The aim is to determine the biaxial strain in the (010) plane for which WMo3Se8 (Imm2) attains a mean nearest-neighbour distance of 2.5429 Å, within a tolerance of 0.0010 Å. The calculations are carried out in UPET 0.3.1 with PET-OMat-S+D3(BJ). Calculations are available only at the following settings: 0, +1.2, +2.4 and +3.6 %.

The first run, at 0 %, gives 2.5274 Å. So far the result is too low. It is known that stretching a crystal usually moves its atoms apart. The search therefore moves to +1.2 %, which yields 2.5349 Å.

Linear estimation from the two latest results suggests a setting of about +2.5 %. The nearest one available, +2.4 %, returns 2.5431 Å. The result is within the tolerance, so no further run is needed. In total, three runs were made.